This search looks for the biaxial strain in the (110) plane at which the density of Sn (diamond) comes to 5.55 g/cm³, within 0.01 g/cm³, using r2SCAN in GPAW 26.7.0. The available runs cover 0, +0.75, +1.5 and +2.25 % and no other settings.

The first run, at 0 %, gives 5.60 g/cm³. The value so far is too high. Since stretching a crystal usually lowers its density, the search moves to +0.75 %, which gives 5.55 g/cm³. With the result inside the tolerance around the target of 5.55 g/cm³, the search finishes after two runs.